Searching films that contain molybdenum for a given density of states near the Fermi level

A crystal is sought among 11 films that contain molybdenum whose density of states near the Fermi level lies within 0.03 states/eV per atom of 0.57 states/eV per atom. The candidates are calculated in turn with PBEsol, run in Quantum ESPRESSO.

Earlier calculations have already determined the mean nearest-neighbour distance of each candidate. These values are listed here.

```
candidate        crystal structure    film  mean nearest-neighbour distance (Å)
RuMo(11-20)                WC type   5.5 Å                               2.5667
WMoC(100)                   Pca2_1   9.0 Å                               2.0690
Nb2Mo3(110)                 I4/mmm   6.7 Å                               2.6692
MoO2(001)                 P4_2/mnm   6.7 Å                               1.9132
MoP4(001)                     C2/c  10.8 Å                               2.2212
WMoSi2Ge2(100)                C2/m  12.0 Å                               2.5910
WMo2Si2Ge4(001)               C2/m   6.2 Å                               2.5798
VMoC2(10-10)                  R-3m   4.3 Å                               1.9509
BaMoS3(10-10)             P6_3/mmc   5.8 Å                               2.5557
NbW2Mo(010)                   Cmm2   9.0 Å                               2.6916
Ni4Mo(001)                    I4/m   5.3 Å                               2.4132
```

For films that contain molybdenum, earlier results indicate that a larger mean nearest-neighbour distance mostly goes with a higher density of states near the Fermi level. The search uses this relation.

The calculation for BaMoS3(10-10), the first candidate, gives a density of states near the Fermi level of 0.50 states/eV per atom. Since the value falls short of the target, we turn to a crystal with a larger mean nearest-neighbour distance, WMoSi2Ge2(100) (2.5910 Å). Its result is 0.57 states/eV per atom. This matches the target of 0.57 states/eV per atom within the tolerance. The crystal sought has been found.